**Matching a prescribed maximum zone-centre phonon frequency without LO shift within a set of crystals with the rutile structure**

The question is which of 10 crystals with the rutile structure has a maximum zone-centre phonon frequency without LO shift of 255 cm⁻¹, within 20 cm⁻¹. I calculate the maximum zone-centre phonon frequency without LO shift for one candidate at a time with r2SCAN in VASP 6.6.1.

Earlier calculations give the following mean nearest-neighbour distance for the candidates.

```
candidate  mean nearest-neighbour distance (Å)
ZrO2                                    2.1056
PbBr2                                   3.0304
RuSe2                                   2.4461
WO2                                     1.9706
RuSn2                                   2.6061
SnO2                                    2.0616
Rb2O                                    2.7909
TiS2                                    2.3706
PdF2                                    2.0350
IrO2                                    1.9677
```

Earlier results for crystals with the rutile structure show that those with a larger mean nearest-neighbour distance mostly have a lower maximum zone-centre phonon frequency without LO shift. I use this to guide the choice of the next candidate.

1. I start with TiS2. Its maximum zone-centre phonon frequency without LO shift comes out as 404 cm⁻¹.
2. The last value is too high. I continue with RuSn2, whose mean nearest-neighbour distance of 2.6061 Å is larger, and get 256 cm⁻¹.

This is the crystal sought. The search is complete.